**Target band gap: a search among films that contain aluminium**

Among 12 films that contain aluminium, we want one whose band gap is 0.377 eV, within 0.060 eV. The band gap is calculated for each candidate in turn, with PBEsol in GPAW 26.7.0. The mean nearest-neighbour distance for each candidate is already known from earlier calculations:

| candidate | crystal structure | film | mean nearest-neighbour distance (Å) |
|---|---|---|---|
| Li9Al4(001) | P-1 | 5.1 Å | 2.68 |
| AlBP2(11-20) | R3m | 3.5 Å | 1.98 |
| AlInSbAs(11-20) | R3m | 8.7 Å | 2.54 |
| AlCo2Ir(010) | Immm | 6.1 Å | 2.43 |
| AlP(110) | zinc blende | 11.6 Å | 2.35 |
| AlInO3(11-20) | R3m | 8.1 Å | 1.90 |
| Al2O3(11-20) | R-3 | 4.8 Å | 1.77 |
| Al2AsP(100) | Pmn2_1 | 9.9 Å | 2.37 |
| Al2TeC(11-20) | R3m | 7.3 Å | 2.09 |
| Ti2AlGa(110) | Pmmm | 9.2 Å | 2.75 |
| AlSn2As3(110) | – | 12 Å, Al at the surface | 2.65 |
| Al2InP3(010) | Imm2 | 5.9 Å | 2.38 |

Earlier work on films that contain aluminium gives a useful rule of thumb: larger mean nearest-neighbour distance, mostly smaller band gap. That is what steers the next pick. The first candidate is AlCo2Ir(010), and its band gap comes out at 0.000 eV. Too low. Next is Al2AsP(100), whose mean nearest-neighbour distance is smaller at 2.37 Å, and it gives 0.799 eV. Linear estimate from the last two results: a mean nearest-neighbour distance of about 2.40 Å. Among the candidates left, Al2InP3(010) is closest (2.38 Å) and gives 0.343 eV. This crystal fits the requirement, which wraps up the search after three runs.